**Determination of the strain along [0001] under uniaxial stress at which B2SbAs (R3m) reaches a specified density**

At which strain along [0001] under uniaxial stress does the density of B2SbAs (R3m) come to 5.42 g/cm³, to within 0.01 g/cm³? Calculations with RPBE in VASP are used to answer this. Calculations are available only at the following settings: -0.75, 0, +0.75 and +1.5 %.

The initial setting is +0.75 %, and the corresponding result is 5.45 g/cm³.

So far the result is too high. It is known that stretching a crystal usually lowers its density. The search therefore moves to +1.5 %, which yields 5.42 g/cm³.

The result is within the tolerance, so no further run is needed. In total, two runs were made.